We have 13 crystals of the CsCl type. We want one with a density of 9.05 g/cm³, give or take 0.40 g/cm³. Each candidate is calculated separately with PBE in CP2K 2026.2. The mean atomic mass does not need to be calculated. The table below gives it for every candidate.

| candidate | mean atomic mass (u) |
|---|---|
| ScRu | 73.01 |
| CaTe | 83.84 |
| NaPb | 115.09 |
| MoSi | 62.02 |
| InBi | 161.90 |
| AuW | 190.41 |
| SrCd | 100.02 |
| ScGa | 57.34 |
| CuRu | 82.31 |
| BaCd | 124.87 |
| CrW | 117.92 |
| MnPd | 80.68 |
| AlGa | 48.35 |

We can use earlier results for crystals of the CsCl type. In these, a higher mean atomic mass usually comes with a higher density. So the mean atomic mass helps us choose.

First we calculate CaTe. The result is 4.58 g/cm³. The result is below what we want. We turn to BaCd, which has a higher mean atomic mass of 124.87 u. Its calculation gives 5.18 g/cm³. The target is higher than this. We move to a crystal with a higher mean atomic mass. That is InBi, at 161.90 u. The result is 8.97 g/cm³. This crystal is the one we wanted. The search ends after three runs.